Elastic constant C44 target across crystals of space group P4/mmm that contain palladium

Which of 14 crystals of space group P4/mmm that contain palladium has an elastic constant C44 of 24.1 GPa, within 4.0 GPa? Candidates are calculated one by one with PET-OMat-S in UPET.

For each candidate, formation energy is already known from earlier calculations:

| candidate | formation energy (eV/atom) |
|---|---|
| Mn4Co3Pd | -0.07 |
| CoPdRu2 | 0.22 |
| PdMoSi2 | -0.26 |
| FeNi6Pd | -0.03 |
| Fe5Pd4Pt | -0.10 |
| KPd2As2 | -0.40 |
| Fe4Ni2PdPt | -0.11 |
| Mn2CoPd | -0.10 |
| La2ZnPd | -0.53 |
| Zr2NiPd | -0.48 |
| MnFeNi4Pd2 | -0.10 |
| PdRuSi4 | -0.29 |
| FePd | -0.06 |
| ScTaPd6 | -0.68 |

Guide for the selection: in earlier results for crystals of space group P4/mmm that contain palladium, formation energies and elastic constants C44 mostly rise together.

1. Starting with KPd2As2, the elastic constant C44 comes out as 32.4 GPa.
2. Result too high. Next candidate La2ZnPd, formation energy -0.53 eV/atom, lower than before. Result 7.3 GPa.
3. The last two points, joined by a straight line, reach the target at formation energy ≈ -0.44 eV/atom. Next Zr2NiPd (-0.48 eV/atom): 26.6 GPa.

Target met. This crystal ends the search after three runs.